This problem asks for the share of Se replaced by S that brings the density of SnPbSe2 (P4/mmm) to 6.91 g/cm³, within 0.04 g/cm³. Each run is a PBEsol calculation in VASP. Calculations can be carried out only at the following settings: 0, 25, 50, 75 and 100 %.

A first run is made at 75 %. It gives 6.75 g/cm³. The value is too low, and with only one run the direction is undetermined. The second run, at 100 %, gives 6.54 g/cm³.

Taking the last two runs and assuming a straight line, the target is expected near 56 %. The nearest possible setting is 50 %, and it gives 6.94 g/cm³. The result agrees with the target of 6.91 g/cm³ within the tolerance, so the search is complete after three runs.